# Setting the strain along [001] under uniaxial stress to match a wanted density for Mg2GeSnN4 (Pc)

We want to find the strain along [001] under uniaxial stress at which Mg2GeSnN4 (Pc) has a density of 4.76 g/cm³, give or take 0.01 g/cm³. The runs use PET-MAD-S 1.6 in UPET 0.3.1. The set of settings that can be run is fixed to -2, -1, 0, +1 and +2 %.

The first run, at 0 %, gives 4.78 g/cm³. Running +2 % next gives 4.73 g/cm³. This setting was chosen because the value was too high and stretching a crystal usually lowers its density. Drawing a straight line through the last two points puts the target near +0.8 %. We run at +1 %, the closest setting we can use, and get 4.76 g/cm³. The result falls within the tolerance, which completes the search.